**Which of the crystals of space group R-3m that contain oxygen reaches a target Fermi velocity**

The question is which of 13 crystals of space group R-3m that contain oxygen has a Fermi velocity of 6.67 ×10⁵ m/s, within 0.20 ×10⁵ m/s. To answer it, the Fermi velocity is calculated with LDA in SIESTA 5.4.2, one candidate after the other.

The candidates and their known values of the mean atomic mass are given below.

```
candidate  mean atomic mass (u)
Hf2BO                      95.9
CuPdO2                     50.5
CoPdO2                     49.3
TiCuO2                     35.9
Hf2NO                      96.7
VPbO2                      72.5
MgCoO2                     28.8
MgCrO2                     27.1
CoNiO2                     37.4
AgAuO2                     84.2
Zr2NO                      53.1
CoPtO2                     71.5
VSnO2                      50.4
```

Among crystals of space group R-3m that contain oxygen, a higher mean atomic mass mostly goes with a higher Fermi velocity, according to earlier results. The search uses this to choose the next candidate.

1. For Hf2NO, the first candidate, the calculated Fermi velocity is 7.66 ×10⁵ m/s.
2. Since the value is too high, we turn to AgAuO2, with a lower mean atomic mass of 84.2 u. The result is 3.10 ×10⁵ m/s.
3. A linear estimate from the last two results places the target near a mean atomic mass of 94.0 u. The closest remaining candidate is Hf2BO (95.9 u), which yields 6.70 ×10⁵ m/s.

This crystal meets the target within the tolerance, which ends the search after three runs.